The mean nearest-neighbour distance of 8 crystals of two elements is computed candidate by candidate at the SCAN+rVV10 level in VASP until a value of 1.758 Å within 0.040 Å is obtained.

The candidates are listed below together with their known mean atomic masses.

```
candidate	structure	mean atomic mass (u)
ZnS	P6_3mc	48.72
Rh2Ru	Immm	102.30
Pt3Ir	P4/mmm	194.37
KN2	I4/mmm	22.37
Au3Rh	Cu3Au type	173.45
SrO	rock salt	51.81
PbF3	Fm-3m	66.05
HgS	zinc blende	116.33
```

For crystals of two elements, it is known from earlier results that the mean nearest-neighbour distance is mostly larger where the mean atomic mass is higher. This relation is applied when candidates are chosen.

The search begins with Pt3Ir, for which a mean nearest-neighbour distance of 2.696 Å is calculated. Since this result is too high, a crystal with a lower mean atomic mass is selected next: SrO, with 51.81 u, which gives 2.574 Å. A lower mean atomic mass is sought next because the value is too high, and KN2, with a mean atomic mass of 22.37 u, gives 1.676 Å. The result lies below the target, and the next candidate is therefore ZnS, whose mean atomic mass is higher at 48.72 u. A value of 2.318 Å is obtained. The wanted crystal could not be located among the candidates examined. It is inferred from the results and the governing rule that its mean atomic mass lies between 22.37 u and 48.72 u, a range in which no untried candidate is found. Across the four runs performed, the closest value, 1.676 Å, was computed for KN2.